# Finding the biaxial strain in the (001) plane that gives Ti4TaW3C4 (Cm) the wanted volume per atom

We look for the biaxial strain in the (001) plane at which Ti4TaW3C4 (Cm) has a volume per atom of 12.94 Å³, within 0.02 Å³, and run r2SCAN calculations in VASP to find it. The workflow accepts only 0, +1, +2 and +3 % as settings, so the answer has to come from this list.

Starting at +3 %, we obtain 13.21 Å³. With the value too high, we turn to +2 %, because stretching a crystal usually gives it more volume. This run gives 13.07 Å³. A straight line through the last two points meets the target at roughly +1.1 %. At +1 %, the nearest setting, we get 12.93 Å³. That is close enough to the target of 12.94 Å³, and the search ends.